Goal: the pressure where Cu3Ir (Cmmm)'s Fermi velocity comes to 5.33 ×10⁵ m/s, within 0.01 ×10⁵ m/s. Calculations are done with LDA in SIESTA 5.4.2. We can run the calculation at 0, 4, 8 and 12 GPa only.

The calculation at 0 GPa comes first. It gives 5.22 ×10⁵ m/s.

Run one used an end setting and came out too low. That leaves settings on one side only. Next is 4 GPa, which gives 5.27 ×10⁵ m/s.

A linear estimate from the last two runs gives about 8.8 GPa. The closest setting we can use is 8 GPa. The result is 5.33 ×10⁵ m/s.

Result: 8 GPa gives 5.33 ×10⁵ m/s. This is close enough to 5.33 ×10⁵ m/s. In total, three runs were made.